The task is to find the pressure that gives Mg2Sn (antifluorite) a mean nearest-neighbour distance of 2.887 Å, to within 0.006 Å. The mean nearest-neighbour distance is calculated with r2SCAN in GPAW 26.7.0. Calculations can be run only at the settings 0, 2, 4, 6 and 8 GPa.

Starting at 0 GPa, we obtain 2.926 Å. The current value is too high. Since pressure usually brings the atoms closer together, the setting should move accordingly. The next run uses 4 GPa. Its value is 2.855 Å.

A linear estimate from the last two runs puts the target near 2.2 GPa. We run at 2 GPa, the closest available setting, and obtain 2.888 Å. The tolerance is satisfied. The search therefore ends.